Of 13 crystals that contain germanium, one is sought whose density comes to 7.976 g/cm³, within 0.300 g/cm³. Each candidate is calculated in turn with rev-vdW-DF2 in CP2K.

The mean atomic mass of each candidate is already known:

```
candidate            mean atomic mass (u)
LiGeBO4 (I-4)                       22.05
GePb4C3 (Amm2)                     117.18
Ti4Pd3PtGe4 (P-43m)                 83.03
ZnGeS3 (R3m)                        46.84
Ti3GeO8 (Cmmm)                      28.69
Ge2SeS (R-3m)                       64.07
Si5GeC4 (R3m)                       26.11
ZrGeTe (P4/nmm)                     97.15
SiGe4SnN8 (C2/m)                    39.24
GeTe (Pnma)                        100.11
ZrW3Si4Ge (Cm)                      91.97
Pt2Ge (P6_3/mmc)                   154.26
GaGe2SbTe5 (Cm)                    108.30
```

The search is guided by a trend seen in earlier results for crystals that contain germanium: where the mean atomic mass is higher, the density is mostly higher as well.

The search starts with ZrW3Si4Ge, which gives 10.027 g/cm³. The result is too high. A crystal with a lower mean atomic mass follows, Ge2SeS at 64.07 u, and gives 4.880 g/cm³. Drawing a straight line through the last two results gives a mean atomic mass of about 80.85 u. Ti4Pd3PtGe4, with 83.03 u, lies nearest and yields 7.807 g/cm³. Its result meets the target of 7.976 g/cm³ within the tolerance, and the search among the crystals ends.